# Searching among crystals that contain aluminium for a given band gap

In this exercise we look among 10 crystals that contain aluminium for one with a band gap of 1.25 eV, within 0.10 eV. The band gap is calculated for one candidate at a time with HSE06 in VASP. Before these calculations, all structures were relaxed with a different method, r2SCAN.

The following table shows the known mean atomic mass of all candidates.

```json
[
  {"candidate": "LaSc2AlO6", "structure": "P-3m1", "mean atomic mass (u)": 35.18},
  {"candidate": "AlIn7As8", "structure": "P-42m", "mean atomic mass (u)": 89.38},
  {"candidate": "AlAgS2", "structure": "P6_3/mmc", "mean atomic mass (u)": 49.74},
  {"candidate": "Al5In3N8", "structure": "P3m1", "mean atomic mass (u)": 36.96},
  {"candidate": "Al2GaSb3", "structure": "P3m1", "mean atomic mass (u)": 81.49},
  {"candidate": "Al4Sb3As", "structure": "Amm2", "mean atomic mass (u)": 68.52},
  {"candidate": "Al2GaIn5Sb2P6", "structure": "Fmm2", "mean atomic mass (u)": 70.45},
  {"candidate": "AlIn2SbAs2", "structure": "Imm2", "mean atomic mass (u)": 88.04},
  {"candidate": "Al4NiCu", "structure": "C2/m", "mean atomic mass (u)": 38.36},
  {"candidate": "CaAlPO", "structure": "P6_3mc", "mean atomic mass (u)": 28.51}
]
```

The choice of candidates is guided by earlier results for crystals that contain aluminium, in which a higher mean atomic mass mostly comes with a smaller band gap. The first candidate is AlIn2SbAs2, and the calculation gives 0.69 eV. Since we are below the target, the next candidate should have a lower mean atomic mass. We choose Al2GaIn5Sb2P6, whose mean atomic mass is 70.45 u, and get 1.06 eV. From the last two results, a linear estimate gives a mean atomic mass of roughly 61.42 u. Among the candidates left, Al4Sb3As is nearest with 68.52 u. The result is 1.17 eV. This is the crystal we wanted, found after three runs.